Calculations with PBE+D3(BJ) in VASP are used to find a strain along [001] under uniaxial stress for ReWMo2S8 (Pmm2). At that setting, the volume per atom should equal 17.132 Å³ within 0.020 Å³. Calculations are available only at the following settings: -1.5, -0.75, 0, +0.75 and +1.5 %.

The first setting is 0 %. It gives 17.211 Å³. The current value is too high. We recall that stretching a crystal usually gives it more volume. This points to −0.75 % as the next setting, and the calculation gives 17.128 Å³. At −0.75 %, the result of 17.128 Å³ is acceptable. The search is complete. By interpolation, the setting for exactly 17.132 Å³ is about −0.714 %.